### Target Poisson's ratio for ZnSe (zinc blende): a scan over share of Zn replaced by Be

At which share of Zn replaced by Be does ZnSe (zinc blende) have a Poisson's ratio of 0.280, to within 0.004? We address this with LDA calculations in VASP 6.6.1. Calculations could be carried out at 0, 25, 50, 75 and 100 % and at no other settings.

Run one is at 25 %, with a result of 0.298. The value is too high. A single run cannot show the trend, so we also run at 0 %. That gives 0.310.

The direction of the last step was wrong. A run at 75 %, on the other side, yields 0.255. A linear estimate from the last two points puts the target near 41 %. We run at 50 %, the closest setting available. The result is 0.277. The result is within the tolerance. No further runs are needed.